Searching crystals of space group Cm for a target density

Here I try to find, out of 11 crystals of space group Cm, one whose density is 4.934 g/cm³ within 0.060 g/cm³. Each candidate is calculated separately with BLYP+D3 in SIESTA.

Below, the candidates are listed with their known mean atomic mass.

| candidate | mean atomic mass (u) |
|---|---|
| AlIn3Sb4 | 107 |
| Ga4Sb3As | 90 |
| Zn3CdSeS3 | 60 |
| Cd6SeS5 | 76 |
| ZnCd2Te3 | 112 |
| AlIn3P4 | 62 |
| Al2GaPN2 | 30 |
| Al2GaSb2P | 66 |
| Al2GaAs2P | 51 |
| AlIn3As4 | 84 |
| Cd6TeS5 | 80 |

In earlier results for crystals of space group Cm, the density mostly rises with the mean atomic mass, so a higher mean atomic mass points to a higher density. I picked candidates on that basis. Starting with ZnCd2Te3, I obtain a density of 5.516 g/cm³. That is too high, so I take a crystal with a lower mean atomic mass next: AlIn3As4, with 84 u. It gives 4.901 g/cm³. So this crystal is the one I was looking for, found after two runs.